# Finding the biaxial strain in the (001) plane that gives Al2O3 (C2/m) a chosen volume per atom

At what biaxial strain in the (001) plane does the volume per atom of Al2O3 (C2/m) reach 9.79 Å³, to within 0.01 Å³? We answer this with calculations using PBE in VASP 6.6.1. Calculations can only be run at the following settings: 0, +0.5, +1 and +1.5 %.

A first run at +0.5 % yields 9.72 Å³. The value so far is too low. Since stretching a crystal usually gives it more volume, the next setting should be +1.5 %, which gives 9.87 Å³.

A straight line through the last two runs reaches the target at about +0.97 %. The nearest available setting is +1 %, which gives 9.80 Å³. As this falls within the tolerance, we stop the search, having made three runs in total.